Target: a strain normal to the plane of 0.50 % for Al2Os (I4/mmm), within 0.05 %. Setting: biaxial strain in the (110) plane. Method: LDA in SIESTA. For this, the options are -1, -0.5, +0.5 and +1 %, with nothing outside that list.

Run one is at +1 % and comes out at -0.48 %. The value so far is too low. Since a crystal that is stretched in a plane usually gets thinner across it, the next run uses +0.5 %, which gives -0.24 %. A straight line through the last two runs reaches the target at about -1.04 %. The nearest available setting is -1 %, which gives 0.48 %. That is within tolerance of the target, so the search stops here after three runs.